Aim: find which of 16 crystals of two elements reaches a mean nearest-neighbour distance of 2.7607 Å, give or take 0.0400 Å. Method MACE-MPA-0, program MACE 0.3.16, one crystal at a time.

The mean atomic mass of each candidate, known before the search:

| candidate | structure | mean atomic mass (u) |
|---|---|---|
| NiSi2 | I4/mmm | 38.29 |
| CeO2 | I4_1/amd | 57.37 |
| TiSi | rock salt | 37.98 |
| NbRh3 | Cu3Au type | 100.41 |
| MgSb2 | I4/mcm | 89.27 |
| Ni3Sb | Fm-3m | 74.46 |
| CaSe | P6_3/mmc | 59.52 |
| CuF2 | P4_2/mnm | 33.85 |
| CrO2 | P4_2/mnm | 28.00 |
| Co2Cu | I4/mcm | 60.47 |
| AlIr3 | Cu3Au type | 150.91 |
| Ge7Sn | Pmm2 | 78.39 |
| Pd3Ir2 | Immm | 140.74 |
| NiCu | CsCl type | 61.12 |
| InCu | Imma | 89.18 |
| CaB6 | Pm-3m | 14.99 |

I go by a trend from earlier results for crystals of two elements: the ones with a higher mean atomic mass mostly also have a larger mean nearest-neighbour distance.

Run 1 is CeO2, giving 2.2484 Å.

Too low, so next a crystal with a higher mean atomic mass: NbRh3, at 100.41 u. It gives 2.7655 Å.

This crystal meets the target of 2.7607 Å, and the search is over.